Finding the pressure that gives NiB (Cmcm) the wanted lattice parameter b

Goal: find the pressure at which NiB (Cmcm) has a lattice parameter b of 7.293 Å, give or take 0.004 Å. Method: PBEsol in VASP. For this check, the available settings are 0, 3, 6, 9 and 12 GPa, so the answer has to come from one of those.

Run 1 at 0 GPa comes out at 7.310 Å. The value so far is too high. Since pressure usually shortens the lattice parameters, the next run goes to 6 GPa, which gives 7.272 Å.

A straight line through the last two runs reaches the target at about 2.7 GPa. The nearest available setting is 3 GPa, which gives 7.291 Å. That meets the target of 7.293 Å within the tolerance. The search is finished.

Below is the full list of runs, in the order I made them.

| pressure (GPa) | b (Å) |
|---|---|
| 0 | 7.310 |
| 6 | 7.272 |
| 3 | 7.291 |